The question is at which biaxial strain in its plane the electron affinity of PtO2 (single layer) reaches 5.077 eV, within 0.010 eV. I answered it with PBEsol calculations in Quantum ESPRESSO 7.5. Only the following settings are available for the runs: -1.6, -0.8, 0, +0.8 and +1.6 %.

I started at +0.8 %, which gives 5.233 eV. Too high, but a single run doesn't show the trend. A second run at -0.8 % gives 5.120 eV.

From the last two results, a straight line hits the target at roughly -1.41 %. The nearest setting, -1.6 %, gives 5.077 eV. That is within the tolerance, so the search stops here.